At which strain along [0001] under uniaxial stress does the maximum zone-centre phonon frequency without LO shift of Cd2SeS (P3m1) reach 238.83 cm⁻¹, within 0.40 cm⁻¹? We answer this with PBE calculations in VASP. The available settings are 0, +1, +2 and +3 %. Runs at any other setting are not possible.

The first setting is 0 %. It gives 247.77 cm⁻¹. The first run already sat at an end of the range and came out too high. So the search can only move in one direction. We try +1 % next. It gives 245.31 cm⁻¹. A linear estimate puts the target at about +3.6 %. We choose the nearest setting, +3 %. The run gives 238.82 cm⁻¹. That is within the tolerance, so the search stops here.